This search covers 12 crystals of space group Cmmm that contain fluorine. The target is a density of 4.9 g/cm³, within 0.1 g/cm³, calculated with PET-OMat-S in UPET for one candidate at a time.

The table below gives the known mean atomic mass of every candidate.

```
candidate,mean atomic mass (u)
CoNiF4,32
MnNiF4,32
ZnCoF4,33
CdCoF4,41
NaCoF4,26
ZnCdF4,42
NiCuF4,33
MgFeF4,26
MgCoF4,27
Mg3CdF8,28
LiFeF4,23
MnCoF4,32
```

Earlier results for crystals of space group Cmmm that contain fluorine show that those with a higher mean atomic mass mostly have a higher density. This guides the choice of candidates.

Starting with CoNiF4, the result is 4.5 g/cm³.

The result falls short of the target, so the search turns to a higher mean atomic mass. With NiCuF4, whose mean atomic mass is 33 u, the value is 4.7 g/cm³.

As the value is below the target, CdCoF4 is tried next, having a higher mean atomic mass (41 u). It yields 4.9 g/cm³.

With the target at 4.9 g/cm³, this result is close enough, and the search concludes with this crystal.